Screening of crystals of three elements by longitudinal speed of sound

Which of 11 crystals of three elements has a longitudinal speed of sound of 3.377 km/s, within 0.090 km/s? The longitudinal speed of sound is calculated for one candidate at a time, with PBEsol in the unnamed plane-wave code.

Table of mean nearest-neighbour distances, one per candidate, from earlier calculations:

| candidate | mean nearest-neighbour distance (Å) |
|---|---|
| HfGeO4 (I4_1/amd) | 1.8110 |
| ZrHf3N4 (I4/mmm) | 2.2458 |
| In2Ni3Sn (P6/mmm) | 2.5974 |
| AgGaS2 (P3m1) | 2.4253 |
| GeSn5Se6 (C2/m) | 2.8873 |
| CsSnCl3 (cubic perovskite) | 2.9917 |
| WTeO6 (R32) | 1.9081 |
| ZrGeO4 (C2/m) | 1.8434 |
| RuSiGe (P4/nmm) | 2.4139 |
| Nb3AlCu2 (P4/mmm) | 2.7355 |
| Sr2AlO4 (I4/mmm) | 2.0755 |

Known trend for crystals of three elements: as mean nearest-neighbour distance rises, longitudinal speed of sound mostly falls. The choice of candidates follows this. First: WTeO6. Result: 5.477 km/s. The value is too high, so the search moves to a larger mean nearest-neighbour distance. Nb3AlCu2 has 2.7355 Å, and its result is 5.766 km/s. The result for Nb3AlCu2 moved away from the target, against the rule of thumb. The mean nearest-neighbour distance is not all that counts. The search goes on. Since the result is too high, CsSnCl3 is chosen next for its larger mean nearest-neighbour distance of 2.9917 Å. Its calculated value is 3.368 km/s. This crystal fits. The search is complete after three runs.